This exercise finds the biaxial strain in the (001) plane giving HfTi2NbO8 (Pmmm) a density of 6.218 g/cm³, within 0.020 g/cm³. All runs are PBEsol calculations in VASP. Only the settings -3.6, -2.4, -1.2 and 0 % are available for runs.

The search begins at 0 %, with a result of 6.094 g/cm³.

The value so far is too low. Since stretching a crystal usually lowers its density, the next run uses −2.4 %. It gives 6.330 g/cm³.

The last two runs define a line that meets the target near −1.3 %. Running at −1.2 %, the nearest setting, gives 6.209 g/cm³.

The deviation from the target of 6.218 g/cm³ is within the tolerance, so no further runs are needed.